At what biaxial strain in the (11-20) plane would the density of MnZnSe2 (P3m1) reach 4.79 g/cm³, within 0.01 g/cm³? Calculations with AM05 in SIESTA were used to find out. Only a fixed set of settings was available for the simulations: -2.4, -1.6, -0.8 and 0 %.

The first run, at 0 %, gave 4.75 g/cm³. The value so far was too low. Since stretching a crystal usually lowers its density, the next run used −0.8 %, which gave 4.78 g/cm³. This matched 4.79 g/cm³ closely enough, and the search was complete.